This search looked for the biaxial strain in the (001) plane at which Cu6Ag6Sn3Sb (Pmm2) had a volume per atom of 16.16 Å³, within 0.01 Å³. All runs used PBEsol in VASP. Runs were limited to -4.5, -3, -1.5 and 0 %, and the answer was sought among these settings only.

We started at 0 %, which gave 16.23 Å³.
So far the value had been too high. It is established that stretching a crystal usually gives it more volume, so -3 % was chosen for the next run, and it gave 16.05 Å³.
A linear estimate from the last two runs put the target at about -1.2 %, so we ran at -1.5 %, the closest setting available. It gave 16.16 Å³.
This met the requirement, and no further runs were made.